# Searching over the pressure for a target density in Sr2ScVO6 (P4/mmm)

This section shows how the pressure needed for a density of 4.956 g/cm³ in Sr2ScVO6 (P4/mmm) can be found by calculation. We accept a deviation of 0.010 g/cm³ and use CHGNet 0.3.0 in the chgnet package. In the present case, a calculation can be run at 0, 2, 4 and 6 GPa only.

Our starting point is 0 GPa, which gives 4.762 g/cm³. The current value is too low. From physics we expect the following: pressure raises the density. Following this, we continue with 4 GPa and obtain 4.900 g/cm³.

If we draw a straight line through the last two runs, it meets the target at roughly 5.6 GPa. We therefore take the nearest available setting, 6 GPa, and obtain 4.958 g/cm³. This lies within the tolerance, and we stop the search at this point.